## The band gap of Si3Sn (P-4m2) as a function of biaxial strain in the (001) plane: work so far

For Si3Sn (P-4m2), the task is to tune the biaxial strain in the (001) plane until the band gap is 0.244 eV, within 0.010 eV. Each setting is calculated with PBE in GPAW 26.7.0. The calculations can be done at -0.8, 0, +0.8 and +1.6 % and at no other settings.

The first run, at +1.6 %, gives 0.392 eV. The first run already used the setting at the end of the range, and its value came out too high. Only settings on one side remain, so the next run used +0.8 %, which gave 0.342 eV.

Drawing a straight line through the last two results puts the target at roughly −0.77 %. The next run was therefore at −0.8 %, the nearest available setting, and gives 0.154 eV. From a linear estimate through the last two points, the target lies near −0.03 %. We ran the closest available setting, 0 %, and obtained 0.249 eV. The value is within the tolerance, and we stopped the search at this point, after four runs in total.